Which number of layers brings the band gap of MoSeS (P-3m1) to 0.743 eV, give or take 0.030 eV? The answer comes from PBE+D3(BJ) calculations in VASP. No values are stored for settings other than 1, 2, 3 and 5 layers.

A first calculation at 1 layer yields 1.680 eV. With the first run at an extreme setting and a result above the target, there is no room to go further out. The search continues with 2 layers and obtains 0.912 eV. The last step went the right way but not far enough, so the next run goes further, to 5 layers. It gives 0.671 eV. Results at 2 layers and 5 layers lie on either side of the target, so 3 layers, lying between them, is next. It gives 0.734 eV. This is within the tolerance, so the search ends here.